Calculations with SevenNet-0 (SevenNet) were run on one candidate after the other to find which of 9 crystals of space group R3m has a shear modulus of 20.6 GPa, with a tolerance of 0.8 GPa. The mean nearest-neighbour distance of each candidate, known from earlier calculations, is listed in the following table.

| candidate | mean nearest-neighbour distance (Å) |
|---|---|
| Cs3RbLi2In2Cl12 | 2.786 |
| ZnCdO2 | 2.052 |
| MgZn3Se4 | 2.496 |
| AlAuTe2 | 2.663 |
| In2CS | 2.283 |
| ZnNiTe2 | 2.526 |
| MoSn3TeS7 | 2.538 |
| Ti2CoRuSb2 | 2.586 |
| Zn4HgS5 | 2.374 |

Since, for crystals of space group R3m, a larger mean nearest-neighbour distance has mostly been found together with a lower shear modulus, this trend served as a guide for the choice. The search opens with MoSn3TeS7, whose shear modulus comes out at 13.4 GPa. Since the value falls short, a candidate with a smaller mean nearest-neighbour distance comes next. That is Zn4HgS5 (2.374 Å), which gives 25.4 GPa. A straight line through the last two results puts the target at a mean nearest-neighbour distance of about 2.440 Å. Of the remaining candidates, MgZn3Se4 comes nearest (2.496 Å) and gives 20.9 GPa. This matches 20.6 GPa within the tolerance, and the search ends with this crystal.